We look for the share of Hf replaced by Zr that brings the transverse speed of sound of Hf3Si3N8 (R3) to 4.0 km/s within 0.1 km/s, using PET-OMat-S in UPET 0.3.1. Only 0, 33.3, 66.7 and 100 % are available as settings for the runs.

The search begins at 66.7 %, which gives 3.7 km/s. The value is too low. A single run cannot show the direction, so a second run at 33.3 % follows and gives 3.4 km/s. We reverse direction and run at 100 %, which gives 4.0 km/s. The result meets the target 4.0 km/s within the tolerance, and we stop here after three runs.